## Finding the strain along [100] under uniaxial stress that gives Sr2H2BrCl (P4mm) a target volume per atom

Task: find the strain along [100] under uniaxial stress at which the volume per atom of Sr2H2BrCl (P4mm) reaches 20.499 Å³, within 0.009 Å³. Each run calculates the volume per atom with PET-MAD-S 1.6+D3(BJ) in UPET. The available settings are -1.6, -0.8, 0, +0.8 and +1.6 %. Runs at other settings are not possible.

The search starts at 0 % with a result of 20.418 Å³. With the value too low, the search moves toward +1.6 % because stretching a crystal usually gives it more volume. That run gives 20.505 Å³.

The result lies within the tolerance of the target, and the search stops after two runs. By interpolation, the setting for exactly 20.499 Å³ is about +1.490 %.